This experiment searches 13 crystals of space group P-43m for an estimated Vickers hardness of 3.5 GPa, allowing 0.4 GPa either way. Each candidate is calculated separately with PET-MAD-S 1.6, using UPET. The following values of bulk modulus come from earlier calculations on the candidates.

\begin{tabular}{lr}
\hline
candidate & bulk modulus (GPa) \\
\hline
Ge5C3 & 128.56 \\
B4SbAs3 & 123.39 \\
GaIn3Sb4 & 43.58 \\
AlGa3P4 & 78.73 \\
AlIn3As4 & 58.44 \\
Si3Ge5 & 75.23 \\
Ga3InAs4 & 60.08 \\
Si4Ge3C & 101.82 \\
Ga4Sb3P & 54.31 \\
Ga4Sb3As & 52.32 \\
GaAl3As4 & 66.82 \\
Ga3BP4 & 95.12 \\
In4Sb3P & 47.06 \\
\hline
\end{tabular}

The choice of candidates is guided by a trend seen in earlier results for crystals of space group P-43m: where the bulk modulus is higher, the estimated Vickers hardness is mostly higher as well.

The first run is for Si4Ge3C and gives 9.9 GPa. The result lies above the target, which points to a lower bulk modulus. The next candidate is AlIn3As4, with 58.44 GPa, and it gives 4.3 GPa. Assuming a linear relation through the last two results, the target corresponds to a bulk modulus of about 52.24 GPa. The remaining candidate closest to this is Ga4Sb3As, with a bulk modulus of 52.32 GPa, and it yields 4.8 GPa. The result for Ga4Sb3As moved away from the target, against the rule of thumb, so the bulk modulus is not all that counts. The search continues. Since the value is too high, the next crystal should have a lower bulk modulus. The choice is GaIn3Sb4, at 43.58 GPa, and it yields 3.3 GPa. The result matches the target of 3.5 GPa within the tolerance, and this crystal is the one sought. The search ends after four runs.